### Volume per atom of TaVS5 (I4mm) as a function of pressure

This search seeks the pressure at which the volume per atom of TaVS5 (I4mm) equals 30.88 Å³ within 0.40 Å³, computed with PBEsol in GPAW. The accessible settings are restricted to 0, 2, 4 and 8 GPa.

A first calculation at 8 GPa yields 21.27 Å³. The result so far is too low. Given that pressure lowers the volume per atom, 4 GPa is run next and yields 28.77 Å³.

The linear estimate is about 2.9 GPa. Its nearest available setting, 2 GPa, returns 29.94 Å³. From a straight line through the last two points, the target lies near 0.4 GPa. The run at 0 GPa, closest to it, yields 31.04 Å³. This is within tolerance, and the search ends.